At which strain along [001] under uniaxial stress does the band gap of Ba2GeO4 (I4/mmm) come to 3.015 eV, within 0.005 eV? This was determined from rSCAN calculations performed in GPAW. The crystal structures used in these calculations had previously been relaxed with HSE06. Runs are available at -1, 0, +1 and +2 % and at no other settings.

The first run was performed at 0 % and gave 3.085 eV. With the value too high and only one run available, the direction was uncertain, so a second calculation was carried out at +2 %. It gave 3.017 eV. The result is within the tolerance, and no further runs were needed. In total the search took two runs.